In this exercise, the share of Se replaced by S is varied until the lattice parameter c of CdPb3Te2Se2 (R-3m) lies within 0.010 Å of 14.372 Å. The lattice parameter c is calculated with PBEsol in SIESTA. Keep in mind that calculations are possible at 0, 33.3, 50, 83.3 and 100 % only.

At 0 %, the first run gives 14.459 Å. Since the starting setting was an extreme one and its result came out too high, the search can only move in one direction. Trying 50 % gives 14.328 Å. A straight line through the last two runs reaches the target at about 33 %. The nearest available setting is 33.3 %, which gives 14.373 Å. That is close enough to 14.372 Å: 33.3 % gives 14.373 Å, and three runs were needed.